**Screening crystals that contain cadmium by formation energy**

Among 13 crystals that contain cadmium, we seek one with a formation energy of -0.50 eV/atom, allowing a deviation of 0.04 eV/atom. Each candidate is calculated separately with r2SCAN, using VASP.

For each candidate, the mean nearest-neighbour distance is already available from earlier calculations and is collected in the table that follows.

```
candidate             mean nearest-neighbour distance (Å)
Cd2HgTe2Se (I-4m2)                                   2.76
Cd4SeS3 (P3m1)                                       2.56
Cd3Hg3Te5Se (P3m1)                                   2.80
Cd2TeSe (R3m)                                        2.70
HgCdSe2 (R3m)                                        2.67
Zn3CdSeS3 (Amm2)                                     2.39
Mg3Zn2CdTe6 (Pm)                                     2.72
ScCdPS (R3m)                                         2.50
Zn2CdO3 (I4/mmm)                                     2.10
BaCdF4 (R-3m)                                        2.40
Cd5SeS4 (Cm)                                         2.56
GaInCd4Ag2Se8 (Amm2)                                 2.56
ZnCd3Te4 (Pm)                                        2.75
```

The choice of candidates followed a trend seen in earlier results for crystals that contain cadmium, where a larger mean nearest-neighbour distance mostly comes with a higher formation energy. The search begins with GaInCd4Ag2Se8, and the calculation gives -0.64 eV/atom. The result is too low. A crystal with a larger mean nearest-neighbour distance is chosen next, namely HgCdSe2, with 2.67 Å, and the calculation gives -0.49 eV/atom. With this the search ended, since this crystal meets the target of -0.50 eV/atom, after two runs in total.